## Dependence of the mean nearest-neighbour distance of Si3GeC2 (Imm2) on thickness of a film with (100) faces

For Si3GeC2 (Imm2), the aim is a mean nearest-neighbour distance of 1.9598 Å within 0.0006 Å, reached by varying the thickness of a film with (100) faces. The runs use SevenNet-l3i5 in SevenNet 0.13.0. Calculations are available only at the settings 4.7, 6.2, 7.8 and 9.4 Å.

Starting at 6.2 Å, the calculation returns 1.9479 Å. This value is too low, and a single run does not show which direction to take, so a second run is made at 4.7 Å. It gives 1.9405 Å. The direction was wrong. A run on the other side, at 7.8 Å, yields 1.9597 Å. The target of 1.9598 Å is thereby met within the tolerance, and the search ends after three runs.

In the order in which they were performed, the runs are as follows.

| thickness (Å) | mean nearest-neighbour distance (Å) |
|---|---|
| 6.2 | 1.9479 |
| 4.7 | 1.9405 |
| 7.8 | 1.9597 |